For ZrNbO4 (P4/mmm), the strain along [110] under uniaxial stress giving a volume per atom of 10.65 Å³ (within 0.01 Å³) is determined by a series of PBEsol runs in Quantum ESPRESSO. No settings other than 0, +1.2, +2.4 and +3.6 % were considered in the runs.

Starting at 0 %, a value of 10.46 Å³ is obtained. So far the value is too low. +1.2 % is tried next, since stretching a crystal usually gives it more volume. It gives 10.52 Å³.

A straight line through the last two runs reaches the target at about +3.8 %. The nearest available setting, +3.6 %, gives 10.65 Å³. The target of 10.65 Å³ is met within the tolerance, and the search is stopped.

For reference, the runs are collected below in chronological order.

| strain (%) | volume per atom (Å³) |
|---|---|
| 0 | 10.46 |
| 1.2 | 10.52 |
| 3.6 | 10.65 |